Search of crystals that contain yttrium for a set value of formation energy

Calculations with PBEsol in VASP 6.6.1 are used to find, among 12 crystals that contain yttrium, one whose formation energy is -3.097 eV/atom within 0.100 eV/atom. Candidates are taken one at a time.

Previous calculations give the mean nearest-neighbour distance for each of the candidates. These values are set out in the table that follows.

| candidate | structure | mean nearest-neighbour distance (Å) |
|---|---|---|
| Y4ScInN6 | P-6m2 | 2.26 |
| LaLu2YO6 | R32 | 2.18 |
| YSc2InO6 | R32 | 2.07 |
| YAlSi2O7 | C2 | 1.71 |
| Y2CoNiO6 | P4mm | 1.95 |
| YScAl2As4 | I4/mmm | 2.71 |
| Y4AlGaN6 | R3 | 2.05 |
| Y6ScAlN8 | C2/m | 2.34 |
| Y2TiAlN4 | P-42m | 2.04 |
| Na3YIn2S6 | C2/m | 2.70 |
| LuYMg6 | P4/mmm | 3.24 |
| YAlS3 | R-3c | 2.43 |

Earlier results for crystals that contain yttrium show that those with a larger mean nearest-neighbour distance mostly have a higher formation energy. This trend, which holds for crystals that contain yttrium, guides the choice of candidates.

Beginning with Y6ScAlN8, the result is -1.738 eV/atom.

The result is above the target, which points to a crystal with a smaller mean nearest-neighbour distance. YAlSi2O7, whose mean nearest-neighbour distance is 1.71 Å, gives -3.142 eV/atom.

The crystal sought has therefore been found, after two runs.